Search for a target mean nearest-neighbour distance among crystals that contain silver

The mean nearest-neighbour distance of 11 crystals that contain silver is calculated one candidate at a time, with PET-OMat-S in UPET 0.3.1, until one comes within 0.020 Å of 3.091 Å. The mean atomic mass of each candidate is already known and is listed below.

| candidate | mean atomic mass (u) |
|---|---|
| InAg4Sn2Sb (I4/mmm) | 113 |
| ZnAgPt2 (P4/mmm) | 141 |
| InNiAg (I4mm) | 94 |
| Li2AgSn (Heusler) | 60 |
| AgRu3 (I4/mmm) | 103 |
| BaAg5 (P6/mmm) | 113 |
| Ag2HgSiTeSe3 (Cm) | 101 |
| Co2Ag (I4/mcm) | 75 |
| TlAgI2 (I4/mcm) | 142 |
| Al3Cu2Ag (Fmm2) | 53 |
| Al4CoNi2Ag (P4/mmm) | 49 |

Previous results for crystals that contain silver show mean atomic mass and mean nearest-neighbour distance rising together in most cases, those with a higher mean atomic mass having a larger mean nearest-neighbour distance. This was used to direct the search.

The first calculation, for Ag2HgSiTeSe3, yields a mean nearest-neighbour distance of 2.490 Å. Since the result is too low, TlAgI2 is chosen next for its higher mean atomic mass of 142 u. Its calculated value is 3.095 Å. This crystal is therefore the one sought.